Using tblite 0.8.0 and GFN1-xTB, a series of runs was performed on WSe2 (P6_3/mmc) to locate the biaxial strain in the (0001) plane at which its band gap equals 1.30 eV within 0.01 eV. Runs can be carried out at -3, -2, -1 and 0 % and at no other settings.

The value obtained at 0 %, the starting point, is 1.35 eV. With the first run at the outermost setting and its value too high, only settings on the opposite side are left to consider. The next run, at -1 %, gives 1.34 eV. Continuing beyond the last setting to -3 % gives 1.18 eV, as the previous step had not gone far enough. Since the target falls between the values found at -3 % and -1 %, -2 % is chosen next. The result is 1.30 eV. The tolerance is satisfied with this run, which concludes the search after four runs.